This search concerns 10 crystals of space group P3m1, of which one with a longitudinal speed of sound within 0.2 km/s of 3.2 km/s is to be found. Each candidate is evaluated separately in UPET with PET-MAD-S 1.6.

Known values of the mean atomic mass for all candidates are given in the following table.

| candidate | mean atomic mass (u) |
|---|---|
| BaZn2TeC | 81.54 |
| Al3P2N | 26.15 |
| Ga5GePb2 | 104.46 |
| B3AsPN | 25.39 |
| Al3SbP2 | 44.11 |
| CdSiBi2 | 139.61 |
| NbSi3C4 | 28.15 |
| Hf2TiC2N | 73.81 |
| Al3In3Sb4N2 | 78.37 |
| In6PN5 | 65.83 |

The choice of candidates is guided by earlier results for crystals of space group P3m1, in which a higher mean atomic mass mostly goes with a lower longitudinal speed of sound.

The search begins with Al3SbP2, giving 6.1 km/s.

As the last result is too high, BaZn2TeC, with a higher mean atomic mass (81.54 u), was calculated next and gave 3.9 km/s.

Joining the last two results by a straight line, the target corresponds to a mean atomic mass of approximately 93.45 u. The calculation for Ga5GePb2, the nearest remaining candidate at 104.46 u, gave 3.2 km/s.

This crystal reproduces 3.2 km/s within the tolerance and is therefore the one that was looked for.